Goal: find one of 13 crystals that contain indium with a mean nearest-neighbour distance of 2.1172 Å, within 0.0400 Å. Candidates are calculated one by one with r2SCAN in VASP 6.6.1.

Known mean atomic mass of each candidate:

| candidate | mean atomic mass (u) |
|---|---|
| Al3InSb2As2 (Pmm2) | 74 |
| InB5N6 (Cm) | 21 |
| LaInO (P4/nmm) | 90 |
| In2GeTe4 (I-4m2) | 116 |
| InS (I4/mcm) | 73 |
| Ga3InSb2As2 (Fmm2) | 90 |
| AlGa2InP2N2 (P2) | 46 |
| In4NiPd (P4/mmm) | 104 |
| Al3In (I4/mmm) | 49 |
| Y2ScInN4 (R3m) | 49 |
| InAlN2 (Pmn2_1) | 42 |
| AlInO3 (Imma) | 38 |
| In4SeSO4 (P-6m2) | 63 |

The choice follows a trend seen in earlier results for crystals that contain indium. When the mean atomic mass is higher, the mean nearest-neighbour distance is mostly larger too.

The first candidate is In2GeTe4. Its mean nearest-neighbour distance comes out as 2.9173 Å. The result is above the target. Next is In4SeSO4, whose mean atomic mass is lower, at 63 u. It gives 2.3193 Å. Linear estimate: a mean atomic mass of about 45 u. Nearest remaining candidate: AlGa2InP2N2 (46 u). Result: 2.1040 Å. This crystal is the match. The search took three runs.